Finding the right pressure for the mean nearest-neighbour distance of Li6BrF5 (P2/m)

You wanted to know what pressure brings the mean nearest-neighbour distance of Li6BrF5 (P2/m) to 1.966 Å, give or take 0.002 Å. I ran PET-OMAD-S calculations in UPET to find out. I should mention that I'm limited to 0, 2, 4 and 6 GPa, and runs at any other setting aren't possible.

I started at 0 GPa, which gave 1.990 Å. Because pressure usually brings the atoms closer together, a value that is too high tells you which side of the range to search. I therefore went to 2 GPa and got 1.978 Å.

A straight line through the last two runs reaches the target at about 4.0 GPa. The nearest available setting is 4 GPa, which gave 1.967 Å. That falls within the tolerance, so no further runs were needed.

Below is a summary of each run mentioned above, kept in the order I ran them.

| pressure (GPa) | mean nearest-neighbour distance (Å) |
|---|---|
| 0 | 1.990 |
| 2 | 1.978 |
| 4 | 1.967 |